Calculations with SIESTA, using LDA, are employed to determine the biaxial strain in the (0001) plane at which the mean nearest-neighbour distance of TiSnS4 (P-3m1) equals 2.5100 Å to within 0.0010 Å. Calculations are, however, available only at 0, +0.8, +1.6 and +2.4 %, so the answer must be drawn from these settings alone.

We begin at 0 %, which gives 2.4896 Å. It is known that stretching a crystal usually moves its atoms apart. As the result obtained so far is too low, the search moves accordingly to +1.6 %, where the value is 2.5035 Å. Drawing a straight line through the two most recent results, one expects the target at roughly +2.35 %. At +2.4 %, the nearest available setting, the value is 2.5105 Å. With the target met to within the tolerance, nothing further is required.